Goal: a band gap of 2.8 eV, within 0.1 eV, among 8 crystals of space group I-4m2. Method LDA, program Elk 10.4.9, one crystal per run. Crystal structures were relaxed with PBEsol before these calculations. Candidates with their known mean atomic mass:

```
candidate,mean atomic mass (u)
ZrHfS4,66
MnTe,91
ZrHfO4,56
ZrHfSe4,98
AlGa2Sb3,89
HfBN2Cl,51
In2BP3,56
In3As2P,88
```

Among crystals of space group I-4m2, those with a higher mean atomic mass have mostly had a smaller band gap in earlier results, so the search uses mean atomic mass as a guide.

Run 1, In2BP3: band gap 0.2 eV. This is too low, so the next candidate has a lower mean atomic mass: HfBN2Cl, with 51 u. It gives 2.8 eV. That meets the target of 2.8 eV, so this crystal is the one looked for. Stopped after two runs.